Biaxial strain in the (0001) plane as a means of setting the volume per atom of GaInP2 (P3m1)

The question addressed here is what biaxial strain in the (0001) plane gives GaInP2 (P3m1) a volume per atom of 21.197 Å³, within 0.080 Å³. It is answered by a sequence of PBEsol calculations in VASP. Calculations are available only at the following settings: -4.5, -3, -1.5 and 0 %.

The initial setting is 0 %, and the corresponding result is 22.686 Å³.

So far the result is too high. It is known that stretching a crystal usually gives it more volume. The search therefore moves to -3 %, which yields 21.658 Å³.

From the last two runs, a linear estimate puts the target at about -4.3 %. Of the settings available, -4.5 % lies closest, and there the result is 21.154 Å³.

The deviation from the target is within the tolerance, and the search stops here.

The table that follows gathers all of the runs described above, in their original order.

```
strain (%)  volume per atom (Å³)
0                         22.686
-3                        21.658
-4.5                      21.154
```